The aim here is to find the strain along [1-100] under uniaxial stress for which Ga4TeSe3 (P3m1) has an effective hole mass of 0.21 mₑ, to within 0.01 mₑ. Calculations were carried out with GPAW at the PBE+D3(BJ) level. Runs are available at -1.5, -0.75, 0, +0.75 and +1.5 % and at no other settings.

The initial setting of 0 % results in 0.15 mₑ.

Since the first value is below the target and its dependence on the setting is not yet known, a second run at -1.5 % was made. The result is 0.21 mₑ.

This lies within the tolerance, and the search ends here.